For Zr3HfO8 (P-4m2), we look for the biaxial strain in the (001) plane at which the mean nearest-neighbour distance comes to 2.0933 Å, within 0.0010 Å. Each run is a calculation with PBE in CP2K. Calculations are available only at the following settings: 0, +0.75, +1.5 and +2.25 %.

At 0 %, the first calculation gives 2.0715 Å. The value so far is too low. Since stretching a crystal usually moves its atoms apart, the next setting should lie on the side this indicates, so we try +1.5 %. It gives 2.0865 Å. From a straight line through the two most recent results, the target lies at about +2.18 %. So the next run is at +2.25 %, the nearest available setting. It gives 2.0939 Å. The result lies within the tolerance, so no further runs are needed.